### Adjustment of thickness of a film with (100) faces to meet a mean nearest-neighbour distance specification for Mg3Zn2O5 (C2/m)

This memo reports a search for the thickness of a film with (100) faces at which Mg3Zn2O5 (C2/m) has a mean nearest-neighbour distance of 1.9168 Å, to within 0.0070 Å. All runs use MACE-MPA-0 in MACE. Only the following settings can be checked: 4.3, 8.6, 12.9 and 17.3 Å.

Starting at 17.3 Å yields 2.0646 Å. The first run used the setting at one end of the range, and its value came out too high. Only settings on one side remain, so 12.9 Å is next. It gives 2.0433 Å. Continuing in the same direction to 8.6 Å yields 2.0156 Å. The trend is right but the step was too small, so 4.3 Å was tried next, giving 1.9206 Å. This lies within tolerance of the target of 1.9168 Å, and the search ends after four runs.